### Progress on a search of crystals of space group P4/mmm by bulk modulus

The question is which of 9 crystals of space group P4/mmm has a bulk modulus of 43.45 GPa, within 5.00 GPa. We calculate the bulk modulus with PBE in Quantum ESPRESSO, one candidate at a time.

Earlier calculations already give the mean nearest-neighbour distance for every candidate. These values are collected here.

| candidate | mean nearest-neighbour distance (Å) |
|---|---|
| AlIn | 3.1159 |
| YSc2GaN4 | 2.1399 |
| Pb2TeSe | 3.2005 |
| InBiN2 | 2.4723 |
| ScHfN2 | 2.2572 |
| YSc2AlN4 | 2.1024 |
| YSc2InN4 | 2.2896 |
| CaPbS2 | 2.9340 |
| LiInSe | 2.6885 |

We let earlier results guide the search. For crystals of space group P4/mmm, those with a larger mean nearest-neighbour distance have mostly shown a lower bulk modulus.

1. The first candidate is YSc2AlN4, and its bulk modulus comes out as 178.51 GPa.
2. Since the value is too high, we picked CaPbS2, which has a larger mean nearest-neighbour distance of 2.9340 Å. The result is 55.04 GPa.
3. The last two results define a straight line that reaches the target at a mean nearest-neighbour distance of about 3.0121 Å. Among those left, AlIn is closest (3.1159 Å), and its result is 46.82 GPa.

This crystal is the one we were looking for, so the search stops here.